Which of these 9 films that contain selenium reaches an ionisation energy of 5.338 eV (within 0.050 eV)? We check one candidate after another with PBE calculations in Quantum ESPRESSO. From previous calculations, we already know the band gap of every candidate. They are listed below.

| candidate | crystal structure | film | band gap (eV) |
|---|---|---|---|
| SnPb2SeS2(11-20) | P3m1 | 4.3 Å | 1.43 |
| Cd4Se3S(010) | Cm | 10.8 Å | 1.40 |
| InCuSeS(11-20) | R3m | 4.0 Å | 1.39 |
| Zn2TeSe(11-20) | R3m | 6.3 Å | 1.73 |
| Zn4SeS3(010) | Cm | 3.9 Å | 2.71 |
| GaCuSe2(110) | I-42d | 6.0 Å | 0.78 |
| PtTeSe(11-20) | P3m1 | 3.9 Å | 0.50 |
| CdSn2Te2Se(010) | P2_1/m | 8.8 Å | 0.67 |
| Na3PSe4(100) | P-42_1c | 11.0 Å | 1.49 |

For films that contain selenium, earlier results suggest that the band gap and the ionisation energy tend to rise together: a larger band gap mostly means a higher ionisation energy. That guides which candidate to try.

Our first calculation is for Cd4Se3S(010). The result is 5.813 eV. To bring the value down, we choose a crystal with a smaller band gap, namely GaCuSe2(110) (0.78 eV). The result is 5.305 eV. The result falls inside the tolerance, so this crystal is the one we were after.